## Finding the share of P replaced by N that gives TaNbP2 (C2) a chosen density

This section looks for the share of P replaced by N that gives TaNbP2 (C2) a density of 11.5 g/cm³, allowing a tolerance of 0.1 g/cm³. The calculations were carried out with PBE in VASP 6.6.1. The calculations were limited to the settings 0, 33.3, 66.7, 83.3 and 100 %. Any answer therefore refers to one of these values rather than to a point in between.

A first run was made at 66.7 %, and the result is 10.2 g/cm³.

As the value is too low and the right direction is not yet known, the next run was at 100 %. It gives 11.5 g/cm³. This is close enough to 11.5 g/cm³ to meet the tolerance, and so the search ended.